Screening crystals of space group P2_1/c for a target minimum direct gap

Task: find which of 10 crystals of space group P2_1/c has a minimum direct gap of 3.02 eV, within 0.10 eV. The minimum direct gap is calculated for one candidate at a time, with PBEsol in GPAW 26.7.0.

Known mean atomic mass for all candidates:

| candidate | mean atomic mass (u) |
|---|---|
| YNbO4 | 40.97 |
| Pb2P2O7 | 53.49 |
| HfSiO4 | 45.10 |
| CaSc2ZrO6 | 31.72 |
| TiGeO4 | 30.75 |
| BaGa2As2 | 85.32 |
| GeO2 | 34.88 |
| Zn3N2O8 | 27.09 |
| TaIrO4 | 72.86 |
| Sc2ZnSiO6 | 27.94 |

For crystals of space group P2_1/c, earlier results show a trend: those with a higher mean atomic mass mostly have a smaller minimum direct gap. The search uses this. YNbO4 is calculated first and gives 2.17 eV. Too low. We choose Sc2ZnSiO6, with a lower mean atomic mass of 27.94 u. It gives 4.31 eV. A linear estimate puts the target at about 35.79 u in mean atomic mass. The nearest candidate left is GeO2, with 34.88 u. Result: 3.05 eV. This crystal fits the target 3.02 eV. The search ends here, after three runs.